Matching a target electron affinity across films that contain sulfur

The goal is an electron affinity of 3.90 eV, within 0.01 eV, among 8 films that contain sulfur. We calculate candidates one by one with PBE+D3 in SIESTA 5.4.2. We take the structures from an earlier relaxation with PBE.

We start from the band gap of each candidate, which earlier calculations provide. These values appear in the table below.

```
candidate       crystal structure                   film  band gap (eV)
ZnHgTeS(11-20)                R3m                  6.5 Å            1.4
Zn2TeS(11-20)                 R3m                  4.1 Å            3.1
Cd3TeSeS(010)                Imm2                  8.8 Å            1.3
Zn4CdSe4S(100)               Imm2                  8.2 Å            2.0
Au2S3(010)                   Fdd2                 10.8 Å            0.2
AlGa3S6(010)                   Cm                  3.7 Å            1.4
ZnCdHgS3(010)                  Cm                  6.1 Å            1.8
Si2SO3(001)                     –  7 Å, S at the surface            3.0
```

Earlier results for films that contain sulfur suggest a rule of thumb. If the band gap is larger, the electron affinity is mostly smaller, and this steers the search.

We begin with Si2SO3(001) and obtain an electron affinity of 3.88 eV. We need a higher result, so we take Zn4CdSe4S(100), with a smaller band gap of 2.0 eV. The calculation gives 3.85 eV. Zn4CdSe4S(100) moves the result away from the target, which shows the limits of the band gap as a guide. Since the value is too low, we try ZnCdHgS3(010), which has a smaller band gap (1.8 eV). It gives 3.84 eV. For ZnCdHgS3(010), the value goes the wrong way, which shows that the band gap is not all that counts. Since the value is too low, we try ZnHgTeS(11-20), which has a smaller band gap (1.4 eV). It gives 3.90 eV. The search therefore ends with this crystal as the one we are looking for.